The runs below search for the thickness of a film with (010) faces that gives HfMo (Cmmm) a mean nearest-neighbour distance of 2.762 Å, allowing 0.001 Å either way. They were done with PBE in Quantum ESPRESSO. The data set contains runs for 7.4, 9.8, 12.3 and 14.7 Å, and for no other settings.

Starting at 14.7 Å, the calculation gives 2.775 Å. The first run used a setting at one end of the available range, and its value came out too high. Only settings on one side of it remain, so the next run uses 9.8 Å. It gives 2.762 Å. That lies close enough to the target of 2.762 Å, so no further runs are needed.